Finding a target effective hole mass among crystals that contain caesium

Which of 12 crystals that contain caesium has an effective hole mass of 1.1 mₑ, within 0.1 mₑ? I calculated the effective hole mass with PBEsol in VASP, one candidate at a time. For each candidate, the band gap is already known from earlier calculations. I collect these values in the following table.

```
candidate,band gap (eV)
CsAgO (I4/mmm),1.4
Cs4HgP2 (R-3m),0.8
CsAg2BrCl2 (Cmcm),2.2
Cs3RbI4 (Im-3m),3.5
CsRb6Na5O12 (Pmm2),1.5
Cs2Sn2Br3Cl3 (P4mm),0.7
Cs2AgBiF6 (Fm-3m),2.5
Cs2CdPbBr5Cl (Pmmm),0.6
Cs5Rb6NaO12 (Pmm2),1.4
CsRb3CuIrC4 (P3m1),0.8
CsGeBr3 (cubic perovskite),0.3
CsGeI3 (R3m),0.4
```

I relied on a trend seen in earlier results for crystals that contain caesium: where the band gap is larger, the effective hole mass is mostly larger as well. The first candidate is Cs2CdPbBr5Cl, and its effective hole mass comes out as 0.2 mₑ. Too low, so I looked for a larger band gap and took CsAgO (1.4 eV). The result is 2.2 mₑ. Too high, so I looked for a smaller band gap and took Cs2Sn2Br3Cl3 (0.7 eV). The result is 0.1 mₑ. Since the result is too low, the next candidate has a larger band gap. I chose Cs4HgP2 (0.8 eV), which gives 1.1 mₑ. I therefore take this crystal as the answer to the search, after four runs in total.